The aim is to find the pressure at which Pd (fcc) attains a density of 12.721 g/cm³ (tolerance 0.050 g/cm³). Calculations with LDA in SIESTA 5.4.2 are used to answer this. Only the settings 0, 5, 10, 15 and 20 GPa are accessible to the calculations.

A first calculation is made at 20 GPa, with the result 13.387 g/cm³. At this stage the result is too high. It is known that pressure raises the density. The search therefore moves to 10 GPa, where the value is 12.977 g/cm³. A straight line through the last two runs reaches the target at about 3.8 GPa. The nearest available setting, 5 GPa, gives 12.742 g/cm³. This meets the target within the tolerance. The search concludes after three runs.